My aim was to find the biaxial strain in the (110) plane for which the mean nearest-neighbour distance of TiO2 (I4_1/amd) comes to 1.934 Å with an accuracy of 0.001 Å. I did this with PET-MAD-S 1.6 in UPET 0.3.1. Runs were possible only at 0, +1.5, +3 and +4.5 %, so I had to choose from these values.

My first run, at +1.5 %, gave 1.938 Å.

The value so far was too high. Since stretching a crystal usually moves its atoms apart, I moved to 0 %, which gave 1.933 Å. Since this lies within the tolerance, I took it as the final result and stopped.